### Searching crystals of three elements for a crystal with a given longitudinal speed of sound

One candidate at a time, SevenNet-0 calculations in SevenNet give the longitudinal speed of sound of 10 crystals of three elements, until one reaches 7.19 km/s within 0.10 km/s.

For each candidate, the mean nearest-neighbour distance is already known from earlier calculations:

```
candidate,structure,mean nearest-neighbour distance (Å)
In3AsO6,R3,2.100
In2SeS,Pmn2_1,2.606
Ce2GdO3,P-3m1,2.467
MgGeO3,Pnma,1.949
SiSn3O8,R-3,1.924
InCu3O2,Pmma,1.935
AlCoAg,P3m1,2.537
TaNbC2,Fd-3m,2.241
AlB5Sb6,Cm,2.313
Co3Sn2Te2,R-3m,2.542
```

Earlier results for crystals of three elements show that those with a larger mean nearest-neighbour distance mostly have a lower longitudinal speed of sound. The search uses this to choose the next candidate.

The search starts with TaNbC2, which gives 6.67 km/s. The result is too low, so the next candidate has a smaller mean nearest-neighbour distance: In3AsO6, with 2.100 Å. It gives 4.50 km/s. Contrary to the rule of thumb, In3AsO6 lies further from the target, which shows that mean nearest-neighbour distance alone does not decide. The search goes on. Since the value is below the target, a crystal with a smaller mean nearest-neighbour distance is chosen next. This is InCu3O2, at 1.935 Å, and it gives 3.83 km/s. The result for InCu3O2 moved away from the target, against the rule of thumb, so mean nearest-neighbour distance is not all that counts. The search continues. To raise the result, the search moves to a smaller mean nearest-neighbour distance, choosing SiSn3O8 (1.924 Å). Its result is 7.26 km/s. The result is close enough to the target, and the search stops at this crystal.